Using PET-OMat-S in UPET 0.3.1, we look for the strain along [001] under uniaxial stress that brings the volume per atom of NiRuMo6 (Pm-3) to 14.640 Å³, within 0.020 Å³. You may choose only among -4.5, -3, -1.5 and 0 %, since no other settings can be run.

As a starting point, we take 0 %. The result is 14.952 Å³.

To correct a value that is too high, we use the fact that stretching a crystal usually gives it more volume. This leads to -3 %, and the run gives 14.768 Å³.

A straight line through the last two runs reaches the target at about -5.1 %. The nearest available setting is -4.5 %, which gives 14.646 Å³.

That is close enough to 14.640 Å³, and no further runs are needed.